This part of the data set records a search for the biaxial strain in the (100) plane that brings the strain normal to the plane of TiSi2O6 (C222) to 2.6 %, to within 0.2 %, using calculations with rigid-ion Morse in LAMMPS. The settings available for runs are -2.4, -1.2, +1.2 and +2.4 %, and each run uses exactly one of them.

A first calculation at +2.4 % returns -2.4 %.
The value so far was too low, and since a crystal that is stretched in a plane usually gets thinner across it, the search moved to -1.2 %, which gave 1.2 %.
According to a linear estimate based on the last two runs, the target is reached at about -2.6 %. The nearest available setting is -2.4 %, where the result is 2.5 %.
This is within the tolerance of the target, so the search ended here after three runs.